# Screening films that contain tellurium for a given ionisation energy

Using the unnamed code with r2SCAN, the ionisation energy is calculated for candidates from 13 films that contain tellurium, one at a time, until one reaches 4.909 eV within 0.030 eV. Structural relaxation was carried out separately, with PBE, before the present calculations were run.

The band gap of each candidate is known from earlier calculations and is listed below.

```
candidate            crystal structure                     film  band gap (eV)
LiGaTe2(11-20)                     R3m                   11.0 Å           0.98
Ge2BiSbTe5(010)                     Cm                    6.2 Å           0.94
K6Au6Ge3Te4Se8(010)                  –  10 Å, Te at the surface           1.56
PtTeSe(11-20)                     P3m1                    3.9 Å           0.66
ReMoTe2S2(110)                    Imm2                   10.2 Å           0.23
CdPbTe2(10-10)                    R-3m                    6.5 Å           0.90
CdSnTe3(11-20)                     R3m                    4.4 Å           1.32
Pb6Te2SeS3(100)                   C2/m                   19.8 Å           0.76
ZnCdTeSe(11-20)                    R3m                   10.9 Å           1.72
Sn4PbTe4Se(110)                   I4mm                   12.8 Å           0.67
Pb4TeSeS2(11-20)                   R3m                    4.4 Å           1.87
PdTe2(001)                        Pa-3                    6.8 Å           0.27
GeSn2Te2Se(11-20)                 P3m1                    8.7 Å           0.90
```

The choice is guided by earlier results for films that contain tellurium, in which a larger band gap usually accompanies a higher ionisation energy.

1. Starting with PtTeSe(11-20) gives an ionisation energy of 4.865 eV.
2. This is too low, so a crystal with a larger band gap comes next: Pb6Te2SeS3(100), whose band gap is 0.76 eV. It gives 4.723 eV.
3. Pb6Te2SeS3(100) does not follow the expected trend: its result is further from the target. The band gap alone is therefore not a reliable guide, and the search carries on. Since the result is below the target, LiGaTe2(11-20) is chosen next for its larger band gap of 0.98 eV. Its result is 5.464 eV.
4. The result lies above the target. The next choice, CdPbTe2(10-10), has a smaller band gap of 0.90 eV and gives 4.926 eV.

The result is within tolerance of the target, which identifies this as the crystal sought.